Controlling the band gap of SnSe2 (CdI2 type) with the biaxial strain in the (0001) plane

The question is at which biaxial strain in the (0001) plane the band gap of SnSe2 (CdI2 type) reaches 0.140 eV, within 0.010 eV. I answered it with PW91 calculations in FLEUR MaX-R8.1. These runs start from structures that had already been relaxed with PBE+D3(BJ). Calculations can only be done at -1, 0, +1 and +2 %.

The first run is at 0 % and gives 0.318 eV. Too high, and one result says nothing about the direction. The next run, at +2 %, gives 0.146 eV. That result is within the tolerance of the target, which ends the search.